The task is to find, among 11 crystals that contain germanium, one with a density of 5.6 g/cm³, within 0.2 g/cm³. Candidates are calculated one after another with PET-OMat-S in UPET.

The mean atomic mass of each candidate is already known and is listed below.

```json
[
  {"candidate": "SiGePbC", "structure": "R3m", "mean atomic mass (u)": 79.98},
  {"candidate": "Pt2SiGe", "structure": "Pmm2", "mean atomic mass (u)": 122.72},
  {"candidate": "ZrCo5IrGe6", "structure": "Cmm2", "mean atomic mass (u)": 77.99},
  {"candidate": "CaGe2", "structure": "CdI2 type", "mean atomic mass (u)": 61.78},
  {"candidate": "Ca6GeSnO2", "structure": "Fm-3m", "mean atomic mass (u)": 46.38},
  {"candidate": "GeSn2C", "structure": "P6_3mc", "mean atomic mass (u)": 80.52},
  {"candidate": "TiNiSiGe", "structure": "Pm", "mean atomic mass (u)": 51.82},
  {"candidate": "Ge7Sn3", "structure": "R3m", "mean atomic mass (u)": 86.45},
  {"candidate": "HfNiSi2Ge2", "structure": "F222", "mean atomic mass (u)": 73.10},
  {"candidate": "MgTiGeO5", "structure": "Amm2", "mean atomic mass (u)": 28.10},
  {"candidate": "Mg2Hg2Ge3PbAs8", "structure": "C2", "mean atomic mass (u)": 92.14}
]
```

For crystals that contain germanium, earlier results suggest that the density is mostly higher where the mean atomic mass is higher. We use this as a guide. First, Ca6GeSnO2 is calculated, with a result of 3.5 g/cm³. The result is too low. Going to a higher mean atomic mass leads us to CaGe2 (mean atomic mass 61.78 u), with a result of 4.3 g/cm³. A linear estimate from the last two results places the target near a mean atomic mass of 86.81 u. The nearest remaining candidate is Ge7Sn3 (86.45 u), which yields 5.2 g/cm³. We next take Mg2Hg2Ge3PbAs8, whose mean atomic mass of 92.14 u is closest to the linear estimate of 97.41 u from the last two results. It gives 5.6 g/cm³. The result is within the tolerance, so this is the crystal we were looking for.